We want the minimum direct gap of In2SeS (single layer) to be 1.538 eV, within 0.020 eV. The question is which biaxial strain in its plane gives this. Calculations with PBE in FLEUR MaX-R8.1 answer it. The structures used here come from an earlier relaxation with PBEsol. Calculations are available only at -1.2, 0, +1.2 and +2.4 %.

First, a run at 0 %. This gives 1.950 eV. The value is above the target. We do not yet know the direction. A second run at +1.2 % gives 1.743 eV. By a linear estimate, the target is reached at about +2.4 %. We take +2.4 %, the nearest setting. The run gives 1.548 eV. The result lies within the tolerance. We are done after three runs.